The task is to find, among 13 crystals that contain aluminium, one with a longitudinal speed of sound of 5.795 km/s ± 0.200 km/s. Candidates are calculated one after another with SevenNet-l3i5 in SevenNet.

The mean atomic mass of each candidate is already known and is listed below.

<table>
<tr><th>candidate</th><th>mean atomic mass (u)</th></tr>
<tr><td>Lu2AlGaO6 (R3)</td><td>54</td></tr>
<tr><td>VAl3O6 (R-3)</td><td>23</td></tr>
<tr><td>AlGaCu (half-Heusler)</td><td>53</td></tr>
<tr><td>LaAl2Pb2 (P-3m1)</td><td>121</td></tr>
<tr><td>AlW4S8 (F-43m)</td><td>78</td></tr>
<tr><td>Al4CoNiPd2 (I4mm)</td><td>55</td></tr>
<tr><td>AlP (WC type)</td><td>29</td></tr>
<tr><td>AlCuRu2 (I-4m2)</td><td>73</td></tr>
<tr><td>Al3Ni2Ru (P-3m1)</td><td>50</td></tr>
<tr><td>NaAlO2 (R-3m)</td><td>20</td></tr>
<tr><td>AlGa4InSb6 (P3m1)</td><td>96</td></tr>
<tr><td>Al2SbAs (R3m)</td><td>63</td></tr>
<tr><td>AlInCu2O4 (P2/m)</td><td>42</td></tr>
</table>

In earlier results for crystals that contain aluminium, those with a higher mean atomic mass mostly had a lower longitudinal speed of sound. This trend is used to decide which candidate to try next.

The first run is for AlGa4InSb6 and gives 3.275 km/s.

The result lies below the target, which points to a lower mean atomic mass. The next candidate is Al4CoNiPd2, with 55 u, and it gives 5.298 km/s.

The straight line through the two latest results reaches the target at a mean atomic mass near 45 u, so AlInCu2O4, at 42 u the nearest remaining choice, is calculated next. It gives 6.220 km/s.

A straight line through the last two results puts the target at a mean atomic mass of about 48 u. Of the remaining candidates, Al3Ni2Ru comes nearest (50 u), and it gives 6.086 km/s.

The result lies above the target, which points to a higher mean atomic mass. The next candidate is Lu2AlGaO6, with 54 u, and it gives 5.846 km/s.

The result matches the target of 5.795 km/s within the tolerance, and this crystal is the one sought. The search ends after five runs.